Among 11 crystals of space group I-4m2, we look for one with an effective hole mass of 0.18 mₑ, within 0.01 mₑ. Each candidate is calculated in turn, using r2SCAN in VASP. From earlier calculations, the candidates have these values of minimum direct gap:

```
candidate     minimum direct gap (eV)
Ga2CuPSe2                        0.56
Al4GaSb2As3                      1.05
In3As2P                          0.37
Al3As2P                          2.18
In5AsP4                          0.81
ZnCd2Se3                         1.18
ScTaSiGeO8                       4.58
Al2InSbAs2                       1.10
Al3Ga2In2As7                     1.24
Al2GaAsP2                        2.05
Zn4CdO5                          0.70
```

Earlier results for crystals of space group I-4m2 show that those with a larger minimum direct gap mostly have a larger effective hole mass. This guides the choice of the next candidate.

We calculate In5AsP4 first and obtain 0.14 mₑ. To bring the value up, we pick Al2InSbAs2, whose minimum direct gap of 1.10 eV is larger. This yields 0.18 mₑ. That matches 0.18 mₑ within the tolerance, so this crystal is the one sought, found after two runs.